This part asks at which biaxial strain in the (0001) plane the volume per atom of GaInP2 (P3m1) comes to 22.17 Å³, with a tolerance of 0.06 Å³. To answer this, calculations were run with PBEsol in VASP 6.6.1. Calculations can only be carried out at the following settings: -1.6, -0.8, 0, +0.8 and +1.6 %.

The value at 0 %, the first setting tried, is 22.68 Å³.

Because stretching a crystal usually gives it more volume, and the value at this point is too high, it makes sense to move to −1.6 %. This run gave 22.13 Å³.

This is within the tolerance of the target, so the search ends here.